### Search among crystals that contain tantalum for a given formation energy

I searched 14 crystals that contain tantalum for a formation energy of −1.377 eV/atom within 0.070 eV/atom. The formation energy of each candidate was computed individually with PET-OMat-S+D3(BJ) in UPET. Earlier calculations give the volume per atom for every candidate, as shown below.

| candidate | volume per atom (Å³) |
|---|---|
| TaNb2Bi3 (Cm) | 22.49 |
| TaNbP2 (C2) | 15.54 |
| TaInCl8 (P2) | 27.82 |
| TaBiBr8 (P2/m) | 32.05 |
| TaNb3As2P2 (Cm) | 16.40 |
| TaNbSb2 (P1) | 20.78 |
| TaSbCl8 (P2) | 28.96 |
| TaCu3Se2S2 (Cmm2) | 20.57 |
| TaCu3SeS3 (R3m) | 20.11 |
| TaGaC2 (P6_3mc) | 13.48 |
| TaNb2P3 (Cm) | 15.57 |
| YTaBr8 (P2) | 32.61 |
| TaIrS4 (Pmn2_1) | 18.64 |
| TaAsCl8 (P2) | 27.42 |

Among crystals that contain tantalum, a larger volume per atom has mostly gone with a lower formation energy in earlier results. This guided the choice of candidates.

A first calculation for TaCu3Se2S2 gave −0.521 eV/atom.

This is too high, so I turned to a crystal with a larger volume per atom: TaSbCl8, whose volume per atom is 28.96 Å³. It gave −1.436 eV/atom.

That places the crystal within the tolerance, and the search among the candidates ended there.